**A hunt through crystals that contain indium for a target band gap**

Which of 11 crystals that contain indium has a band gap of 1.8 eV, within 0.1 eV? To find out, we calculate the band gap with PBE in VASP 6.6.1, one candidate at a time.

We can start from earlier results, which give the following values of mean nearest-neighbour distance for the candidates.

```
candidate      structure  mean nearest-neighbour distance (Å)
Y6ScInN8            C2/m                                 2.39
Al8GaInP10            Pm                                 2.39
In2Ni3Cu           P-6m2                                 2.55
TaInSi2O8          I-4m2                                 1.72
MgInAg2          Heusler                                 2.93
AlIn4As5              Cm                                 2.62
ScInO3               R3c                                 2.09
In6Ni5Ag            Pmmm                                 2.65
Ga2In4AsP5            Pm                                 2.48
KInRh       half-Heusler                                 2.96
ScIn2Cu3O6          C2/m                                 1.93
```

The choice is guided by a pattern seen earlier in crystals that contain indium. Those whose mean nearest-neighbour distance is larger mostly have a smaller band gap.

1. Our first calculation, for Y6ScInN8, gives 0.6 eV.
2. That is too low, so the next pick has a smaller mean nearest-neighbour distance: ScIn2Cu3O6, at 1.93 Å. It gives 0.8 eV.
3. Since the value falls short, we look for a smaller mean nearest-neighbour distance and choose TaInSi2O8, with 1.72 Å. Its result is 3.6 eV.

After three runs, the search comes up empty. Going by the results so far and the rule that guided the search, the crystal we want should have a mean nearest-neighbour distance between 1.72 Å and 1.93 Å, yet none of the remaining candidates falls in that window. The closest result was that of ScIn2Cu3O6, at 0.8 eV.